## Which of the crystals of three elements has the required minimum direct gap

Which of 10 crystals of three elements has a minimum direct gap of 1.31 eV, within 0.20 eV? We calculated the minimum direct gap for one candidate at a time with GLLB-SC in GPAW 26.7.0. Relaxation of the structures had been done with r2SCAN ahead of these runs.

The mean atomic mass is already known for each candidate:

| candidate | mean atomic mass (u) |
|---|---|
| Rb4SiO4 (P-1) | 48.2 |
| Ga2AsP (R3m) | 61.3 |
| SnSiO4 (P2_1/c) | 35.1 |
| ZnHgS2 (Cm) | 82.5 |
| ZnCd3Te4 (Cm) | 114.1 |
| Zr3SiO8 (P-43m) | 35.8 |
| HfTiO4 (Pmmm) | 48.4 |
| YSc2N3 (C2/m) | 36.8 |
| Al3InAs4 (Pmm2) | 61.9 |
| SnCN2 (R-3m) | 39.7 |

Going by earlier results for crystals of three elements, candidates with a higher mean atomic mass should mostly have a smaller minimum direct gap, so the choice is made on that basis.

First up is SnCN2: its minimum direct gap comes out at 2.60 eV.

Above the target, hence a higher mean atomic mass: Ga2AsP, with 61.3 u, gives 1.78 eV.

A linear estimate from the last two points suggests a mean atomic mass near 73.7 u. The closest remaining candidate is ZnHgS2, at 82.5 u, giving 1.35 eV.

This crystal matches the target of 1.31 eV, and the search stops.